The question: at which biaxial strain in the (100) plane does the strain normal to the plane of CoNiCu (I4mm) reach -0.57 %, within 0.10 %? Calculations with PBEsol in VASP 6.6.1 answer it. Runs are available only at -2, -1, +1 and +2 %.

First run: at -1 %, the result is 0.74 %. So far the value is too high. We know that a crystal that is stretched in a plane usually gets thinner across it. The search therefore moves to +1 %. The result is -0.64 %. This falls within the tolerance. No further runs are needed.